Control of the volume per atom of Zn2Cd2TeSe3 (Cm) by way of the biaxial strain in the (001) plane

At which biaxial strain in the (001) plane does the volume per atom of Zn2Cd2TeSe3 (Cm) reach 26.679 Å³, within 0.060 Å³? Calculations with r2SCAN in VASP are used to find out. No setting other than -4.5, -3, -1.5 and 0 % is available for a run.

A first calculation at 0 % yields 27.119 Å³. The current result is too high, and stretching a crystal usually gives it more volume. This points to -3 % as the next setting. The run there gives 26.309 Å³.

The last two runs, joined by a straight line, meet the target near -1.6 %. Of the available settings, -1.5 % is closest. It gives 26.716 Å³. The target was 26.679 Å³. This result is within the tolerance, so no further run is needed.